Our target is a formation energy of -0.2933 eV/atom, within 0.0600 eV/atom, among 14 crystals of space group Cmmm. Candidates are calculated one at a time with revTPSS in VASP.

The mean nearest-neighbour distance of each candidate is known from earlier calculations and is listed below.

| candidate | mean nearest-neighbour distance (Å) |
|---|---|
| TaW4Mo3 | 2.7152 |
| AlMo | 2.6810 |
| CaGe2 | 2.7105 |
| Ti3TaW4 | 2.7017 |
| TaNb3W4 | 2.7273 |
| NbAl | 2.8031 |
| TaAl | 2.8042 |
| Sc4AlGaN6 | 2.1356 |
| AlW | 2.6806 |
| YAl3N4 | 2.0869 |
| HfSiSn2O8 | 1.9217 |
| YIn3N4 | 2.3418 |
| PtIr | 2.6696 |
| YAl2InN4 | 2.2360 |

In earlier results for crystals of space group Cmmm, candidates with a larger mean nearest-neighbour distance mostly also had a higher formation energy, so we let the mean nearest-neighbour distance steer the search. We begin with AlMo, whose formation energy comes out at -0.1279 eV/atom. The value lies above the target, so we move to PtIr, whose smaller mean nearest-neighbour distance of 2.6696 Å should help. It gives 0.2306 eV/atom. Against expectation, the value for PtIr moved away from the target, so the mean nearest-neighbour distance is only part of the picture. We continue nonetheless. To bring the result down, we pick a crystal with a smaller mean nearest-neighbour distance, namely YIn3N4 (2.3418 Å), and obtain -0.3107 eV/atom. The result falls within the tolerance, so this is the crystal the search was after.